## Search over strain along [0001] under uniaxial stress for a target transverse strain in InGaZnO4 (R3m)

Goal: a transverse strain of 0.5 % (within 0.1 %) for InGaZnO4 (R3m), reached by changing the strain along [0001] under uniaxial stress. Calculations were done with CHGNet 0.3.0 in the chgnet package. Runs were only possible at -3, -1.5, +1.5 and +3 %.

The first run, at +3 %, gave -1.0 %. Because a crystal that is stretched in one direction usually shrinks across it and the last result was too low, the next setting followed directly: +1.5 %. Its run gave -0.5 %. A straight line through the last two runs reached the target at about -1.5 %. The nearest available setting was -1.5 %, which gave 0.5 %. This was close enough to 0.5 %, which ended the search after three runs.